**Finding the pressure that gives Zr2HfO6 (I4/mmm) a chosen density**

For Zr2HfO6 (I4/mmm), we search for the pressure that brings the density to 7.67 g/cm³, allowing a deviation of 0.01 g/cm³. All runs use PBE in VASP 6.6.1. Only the following settings are available for runs: 0, 1.5, 3 and 6 GPa.

The first run, at 0 GPa, gives 7.61 g/cm³. The value so far is too low. Since pressure raises the density, the next setting should be 3 GPa. The run at 3 GPa gives 7.71 g/cm³. A straight line through the last two runs reaches the target at about 1.8 GPa. The nearest available setting is 1.5 GPa, which gives 7.66 g/cm³. We have reached the target of 7.67 g/cm³ within the tolerance, which ends the search.